This section determines the biaxial strain in the (010) plane that brings the band gap of Ge2SeS (Pmn2_1) to 0.58 eV, to within 0.02 eV, using rev-vdW-DF2 as implemented in VASP. Calculations are available only at the settings -1.5, -1, -0.5 and 0 %.

Starting at 0 %, the calculation produces 0.78 eV.

First run: extreme setting, value too high. Only the settings on one side remain, so -1 % comes next. Result: 0.54 eV.

The target lies between the results at -1 % and 0 %, so the next run is made at -0.5 %, between the two. It gives 0.65 eV.

No available setting meets the tolerance. The settings -1 % and -0.5 % are neighbours, and the target of 0.58 eV lies between their results, but neither result is close enough. The closer of the two is -1 %, with 0.54 eV. A straight line between the two results reaches the target at about -0.82 %.